Among 12 crystals that contain phosphorus, which one has a shear modulus of 28.9 GPa, within 3.0 GPa? I find out with PET-OMat-S calculations in UPET 0.3.1, one crystal at a time. Earlier calculations give the formation energy for each candidate, as listed here.

| candidate | formation energy (eV/atom) |
|---|---|
| Al2Ga4As3P3 (Cm) | -0.42 |
| Al3AsP2 (I-4m2) | -0.57 |
| TaNb5As3P3 (Cm) | -0.81 |
| SrAg2BiP (I4mm) | -0.34 |
| ZnPbSbP (Pmm2) | 0.06 |
| GaBPN (Pmn2_1) | -0.43 |
| AlGaPN (I2_12_12_1) | -0.60 |
| CdSnP2 (I-42d) | -0.11 |
| Ga5As2P2N (Pm) | -0.25 |
| Al5SbAs3P (Cm) | -0.42 |
| Mn2P (I4/mcm) | -0.34 |
| AlTlAsP (P3m1) | -0.13 |

Among crystals that contain phosphorus, earlier results show that a higher formation energy mostly comes with a lower shear modulus. So I use the formation energy to decide which candidate to try.

I start with Ga5As2P2N. The calculation gives 45.0 GPa.

This is too high, so I take a crystal with a higher formation energy next: AlTlAsP, whose formation energy is -0.13 eV/atom. It gives 27.2 GPa.

It matches the target of 28.9 GPa within the tolerance, so this is the crystal I was looking for.